Search for the biaxial strain in the (001) plane at which CdGeAs2 (I-42d) reaches a set mean nearest-neighbour distance

I want to find the biaxial strain in the (001) plane at which CdGeAs2 (I-42d) has a mean nearest-neighbour distance of 2.464 Å, within 0.001 Å. For this, I run LDA calculations in CP2K. The protocol allows runs at -0.75, 0, +0.75 and +1.5 % and at no other settings.

I start at 0 %. The result is 2.469 Å. The result so far is too high. Since stretching a crystal usually moves its atoms apart, I move to −0.75 %, which gives 2.464 Å. With this the target is met, and I close the search after two runs.